**A target volume per atom among crystals that contain aluminium**

We look for a crystal among 11 crystals that contain aluminium whose volume per atom is 11.569 Å³, to within 0.400 Å³. Each candidate is calculated in turn, using PBEsol in SIESTA.

Below, the candidates are listed with their known mean atomic mass.

```
candidate    structure  mean atomic mass (u)
AlGaIn5BP8          Pm                    58
ScAlCdCu         F-43m                    62
TiTaNbAl9         Fmm2                    47
NbAlC           P4/nmm                    44
AlInO3             R32                    38
Sc3AlO           Pm-3m                    36
Al3GaO6             Cm                    25
GaAlP2             R3m                    40
Al2Ni6BiSb        Pmm2                    74
LuAl2GaO6           R3                    39
AlGa3InAs4N         Cm                    66
```

Earlier results for crystals that contain aluminium show that those with a higher mean atomic mass mostly have a larger volume per atom. This trend guides the choice of candidates. The calculation for GaAlP2 comes first. It yields 20.610 Å³. The target is lower than this result. A candidate with a lower mean atomic mass is therefore chosen. Al3GaO6, at 25 u, gives 9.825 Å³. Too low, so we move to a higher mean atomic mass. The candidate is Sc3AlO, at 36 u. The calculation yields 16.462 Å³. After three runs, the screening stops without a suitable crystal. The wanted mean atomic mass should lie between 25 u and 36 u, given the results and the rule that guided the search. No candidate left to try falls inside this window. The nearest value came from Al3GaO6, with 9.825 Å³.